# Adjusting biaxial strain in the (001) plane to reach a chosen strain normal to the plane in BaTiO3 (cubic perovskite)

Target: a strain normal to the plane of −1.204 % for BaTiO3 (cubic perovskite), within 0.100 %. To get there, the biaxial strain in the (001) plane is changed and each run is calculated in SIESTA with WC. We can set up runs at -2, -1, +1 and +2 % and at no other setting.

Run 1, at +1 %, yields −0.640 %.

So far the value is too high. Known from physics: a crystal that is stretched in a plane usually gets thinner across it. Next run uses +2 % and gives −1.249 %.

Done after two runs. The setting +2 % gives −1.249 %.